We looked for the strain along [100] under uniaxial stress at which MgZnO2 (P4/mmm) has a minimum direct gap of 4.885 eV, to within 0.010 eV, using G0W0@PBE in VASP 6.6.1. The crystal structures had been relaxed with LDA before these calculations. Calculations could be set up at -1, 0, +1 and +2 % and at no other settings.

The search began at 0 %. The result was 4.978 eV.

Too high. With only one point the direction was unclear, so we ran a second calculation at +1 %, which gave 4.880 eV.

It lay within the tolerance, and the search stopped there.